Exercise: at which share of Pd replaced by Au does the volume per atom of Pd (fcc) reach 15.914 Å³, within 0.100 Å³? We answer this with PET-OMat-S calculations in UPET 0.3.1. Consider only 0, 25, 50, 75 and 100 %, since runs at any other setting are not possible here.

The run at 0 % returns 15.328 Å³. The first value is too low, and it was obtained at an end of the range. Only one direction is left. Setting 25 % gives 15.924 Å³. The value is accepted. In total, two runs were made. The exact value 15.914 Å³ corresponds, by interpolation between runs, to about 24.6 %.